### Finding the thickness of a film with (110) faces at which KCl (CsCl type) reaches a target band gap

We look for the thickness of a film with (110) faces that brings the band gap of KCl (CsCl type) to 4.22 eV (tolerance 0.01 eV), using PBE in GPAW. Runs are possible only at 8.1, 10.8, 13.6 and 16.3 Å.

The first try uses 8.1 Å and yields 4.13 eV.

The opening run takes an extreme setting. Its value comes out too low, so only the settings on one side stay in play. Next is 10.8 Å, which gives 4.22 eV. This lies within the tolerance, so the search ends after two runs.